# Among films with (11-20) faces, a crystal with the wanted surface energy

Goal: find, among 10 films with (11-20) faces, a crystal whose surface energy is 2.555 J/m² give or take 0.090 J/m². Method: SevenNet-l3i5, code: SevenNet, one crystal per run. From earlier calculations we already know the mean nearest-neighbour distance of every candidate. Here they are:

```
candidate          crystal structure    film  mean nearest-neighbour distance (Å)
Cd2PCl(11-20)                    R3m   4.3 Å                                 2.48
TaN(11-20)                   WC type  10.2 Å                                 2.17
MgHgTeSe(11-20)                  R3m   8.9 Å                                 2.67
TiTaCN(11-20)                    R3m   9.2 Å                                 2.09
Mg2SeS(11-20)                   P3m1   6.2 Å                                 2.45
Zn2CdSe2S(11-20)                P3m1   6.0 Å                                 2.40
CoNiSi4(11-20)                  R-3m   3.7 Å                                 2.27
ZnTe(11-20)                 wurtzite   8.7 Å                                 2.62
AlGa2As2P(11-20)                P3m1   6.0 Å                                 2.41
Li2AlGa2As(11-20)               P3m1   8.5 Å                                 2.62
```

Among films with (11-20) faces, a larger mean nearest-neighbour distance mostly goes with a lower surface energy, according to earlier results. This tells us where to look first. Our first calculation is for Cd2PCl(11-20): 0.164 J/m². That is too low, so next we take a crystal with a smaller mean nearest-neighbour distance: TiTaCN(11-20), whose mean nearest-neighbour distance is 2.09 Å. It gives 2.512 J/m². That is within the tolerance, so this is the crystal we were looking for.